The biaxial strain in the (001) plane needed for a given density of YPt3 (Cu3Au type)

The aim is to find the biaxial strain in the (001) plane that brings the density of YPt3 (Cu3Au type) to 16.89 g/cm³, to within 0.02 g/cm³. Each run is a calculation with PET-OMAD-S in UPET 0.3.1. Calculations are available only at -1, 0, +1 and +2 %.

Starting at 0 %, the result is 16.73 g/cm³. The value found up to this point is too low. Stretching a crystal usually lowers its density, so the search moves to -1 %, where the result is 16.88 g/cm³. The target is reached within the tolerance, and the search finishes here.